The aim here is to find the strain along [1-100] under uniaxial stress at which the maximum zone-centre phonon frequency without LO shift of Ba2LaTaO6 (R-3) reaches 772 cm⁻¹, to within 1 cm⁻¹. This was done with calculations using PBEsol in the unnamed code. The calculations were limited to the settings 0, +0.8, +1.6 and +2.4 %. Any answer therefore refers to one of these values rather than to a point in between.

The search began with a run at +2.4 %, giving 763 cm⁻¹. The first run used the setting at one end of the available range, and the value it gave was too low. This meant that only the settings on one side of it were left to try, so the next run used +0.8 %, which gave 770 cm⁻¹. A linear estimate from the last two runs puts the target at roughly +0.34 %, so the next run was at 0 %, the closest setting available. It gives 773 cm⁻¹. As this falls within the tolerance, no further runs were needed.